**A survey of crystals of space group I-4m2 for a chosen minimum optical phonon frequency**

The aim is to identify one of 11 crystals of space group I-4m2 with a minimum optical phonon frequency of 45.66 cm⁻¹, accurate to 5.00 cm⁻¹, and PET-OMAD-S calculations in UPET 0.3.1 are carried out candidate by candidate.

As a starting point, the bulk modulus of every candidate is available from earlier calculations, and these values are given in the following table.

```
candidate    bulk modulus (GPa)
TaSi2C3                   206.8
B3SbAs2                   120.3
TiSi2C3                   192.7
NbGeO4                    140.7
Sc2AlGa2N5                165.0
Al3SbAs2                   60.4
AlIn4As5                   55.0
Ga3SbAs2                   57.2
Si5Ge                      84.1
La3Ge2N3O4                202.4
Mg2Zn2CdTe5                40.1
```

The choice of candidates was guided by earlier results for crystals of space group I-4m2, in which a higher bulk modulus is mostly accompanied by a higher minimum optical phonon frequency.

The first calculation, for Sc2AlGa2N5, returns 98.62 cm⁻¹. Too high a result leads next to Si5Ge, whose bulk modulus of 84.1 GPa is lower, and the calculation gives 105.70 cm⁻¹. With Si5Ge the search moves away from the target, which indicates that the bulk modulus alone does not decide the outcome. As the result exceeds the target, the search turns to a crystal with a lower bulk modulus, namely Mg2Zn2CdTe5 (40.1 GPa), and obtains 33.18 cm⁻¹. Joining the last two results by a straight line suggests a bulk modulus near 47.7 GPa. The nearest remaining candidate is AlIn4As5, with 55.0 GPa, for which the result is 42.51 cm⁻¹. As this result meets the target within the tolerance, this crystal is the one being looked for, and the search was complete after four runs.